**Which of the crystals of four elements has the wanted density?**

We have 9 crystals of four elements and want one with a density of 5.354 g/cm³, within 0.080 g/cm³. The density is calculated for one candidate at a time, with PBEsol using VASP. The table below gives the known mean atomic mass of each candidate.

```
candidate    structure  mean atomic mass (u)
AlCo2SiGe2       P-4m2                 53.03
Y2ScInN4           R3m                 49.20
La2Zn2CoNi7      P-6m2                 73.20
Ti2MnPdO6           R3                 35.31
Zr2CdPbS6         Pmm2                 69.44
Mg2AlTlCl8        Cmmm                 46.96
Sr2Tl2PN          Pmmm                104.83
Zn3Al2Ge3N8       Cmm2                 36.25
Al2GaInO6        P-3m1                 33.45
```

Since earlier results for crystals of four elements show that a higher mean atomic mass mostly goes with a higher density, we can use the mean atomic mass to guide the choice.

The search starts with Sr2Tl2PN, which gives 6.399 g/cm³. This is above the target. A lower mean atomic mass should help. La2Zn2CoNi7 has a mean atomic mass of 73.20 u, and its result is 8.531 g/cm³. La2Zn2CoNi7 does not behave as the rule of thumb predicts, since its result moved away from the target. So other factors besides the mean atomic mass play a part, and the search continues. To bring the value down, the next candidate is Al2GaInO6, with a lower mean atomic mass of 33.45 u. Its result is 5.415 g/cm³. This matches the target within the tolerance, so this crystal is the one we were looking for.